Required biaxial strain in the (0001) plane for a target maximum zone-centre phonon frequency without LO shift in TiS2 (CdI2 type)

We need the biaxial strain in the (0001) plane that brings the maximum zone-centre phonon frequency without LO shift of TiS2 (CdI2 type) to 359.1 cm⁻¹, within 2.0 cm⁻¹. Runs are made with PBE+D3(BJ) in GPAW 26.7.0. The calculations cover -1.2, 0, +1.2 and +2.4 %. No other settings are available.

Start at 0 %. Result: 383.1 cm⁻¹. That is too high. One run does not show which way to go, so a second run is made at +1.2 %. It gives 371.9 cm⁻¹.

The last two points, joined by a straight line, hit the target near +2.6 %. Next run: +2.4 %. Result: 360.1 cm⁻¹. That meets the target of 359.1 cm⁻¹ within the tolerance. No further runs are needed.